To find a maximum zone-centre phonon frequency without LO shift of 751 cm⁻¹ within 20 cm⁻¹ among 11 crystals that contain yttrium, the candidates are calculated one by one with PBEsol in Quantum ESPRESSO 7.5.

The table below lists the volume per atom of every candidate, taken from earlier calculations.

```
candidate,structure,volume per atom (Å³)
YB2C2,P4/mbm,9.955
YAg2,I4/mmm,20.494
YScInN3,Imm2,12.685
Y2ScGaN4,C2/m,12.522
Y2ScAlO6,R-3,11.237
YTe,rock salt,28.026
Y2ScN3,Immm,13.282
YRu2Ge2,I4/mmm,17.303
YAl3N4,Pm-3m,10.320
YIr,CsCl type,19.376
Y2ScGaN4,R-3m,12.255
```

Within crystals that contain yttrium, earlier results link a larger volume per atom to a smaller value of maximum zone-centre phonon frequency without LO shift in most cases. The candidates are chosen accordingly.

1. Starting with YB2C2, the maximum zone-centre phonon frequency without LO shift is found to be 1358 cm⁻¹.
2. The result lies above the target. The search therefore moves to YIr, whose volume per atom is larger at 19.376 Å³, and obtains 149 cm⁻¹.
3. A straight line through the previous two results reaches the target at a volume per atom of about 14.685 Å³. Calculating Y2ScN3, the closest remaining candidate at 13.282 Å³, gives 529 cm⁻¹.
4. Too low a value calls for a smaller volume per atom, so Y2ScAlO6 (11.237 Å³) follows. It gives 715 cm⁻¹.
5. The last two results, joined by a straight line, point to a volume per atom of about 10.841 Å³. YAl3N4, with 10.320 Å³, is the closest remaining candidate and gives 740 cm⁻¹.

This is the crystal that was looked for, and the search ends.